**Finding the biaxial strain in the (110) plane that sets the density of GaAl3N4 (P-4m2)**

At which biaxial strain in the (110) plane does the density of GaAl3N4 (P-4m2) reach 4.085 g/cm³, within 0.008 g/cm³? Calculations with PBEsol in ABINIT answer this. Runs are possible only at -3.6, -2.4, -1.2 and 0 %.

The calculation at 0 % comes first. It gives 3.988 g/cm³.
So far the value is too low. Since stretching a crystal usually lowers its density, we move to −2.4 %. The result is 4.084 g/cm³.
That is close enough. The search took two runs.